Out of 11 crystals of four elements, we want the one with a minimum direct gap of 2.70 eV, give or take 0.08 eV. Each candidate gets its own PBEsol run in GPAW.

The table below shows the mean nearest-neighbour distance for each candidate. We have these from earlier calculations.

```
candidate    structure  mean nearest-neighbour distance (Å)
Ba2YBiO6         Fm-3m                               2.2884
NaLiY2Te4           Cm                               2.9931
Ba2MgMoO6        Fm-3m                               2.1289
Ba2H3NO6         P-62m                               1.3701
Pb4TeSeS2         C2/m                               2.9986
Rb2SnPbF6       P4/mmm                               2.5322
BeCd2Te2S        I-4m2                               2.5021
Mg2Ge2N3Cl3         R3                               2.1046
Mg2Zn3CdSe6       P3m1                               2.4848
TiCdSb2S6           R3                               2.4796
RbKPtI6          F-43m                               2.9552
```

Earlier results on crystals of four elements tell us something. Mean nearest-neighbour distances and minimum direct gaps mostly move in opposite directions there. A larger mean nearest-neighbour distance points to a smaller minimum direct gap. That guides the search. For Ba2YBiO6, the minimum direct gap is 2.36 eV. That's our starting point. Too low. So next we want a smaller mean nearest-neighbour distance. That's Ba2MgMoO6, at 2.1289 Å. It gives 2.18 eV. The result for Ba2MgMoO6 moved away from the target. That goes against the rule of thumb. So the mean nearest-neighbour distance isn't all that counts. We keep going. We continue with Mg2Ge2N3Cl3, whose mean nearest-neighbour distance is smaller at 2.1046 Å, because the last result is too low. This yields 1.85 eV. With Mg2Ge2N3Cl3 we drifted away from the target. So there's more to it than the mean nearest-neighbour distance. Let's continue. To raise the result, the next crystal has a smaller mean nearest-neighbour distance: Ba2H3NO6, at 1.3701 Å. Its calculation gives 2.74 eV. Good. This is the crystal we wanted.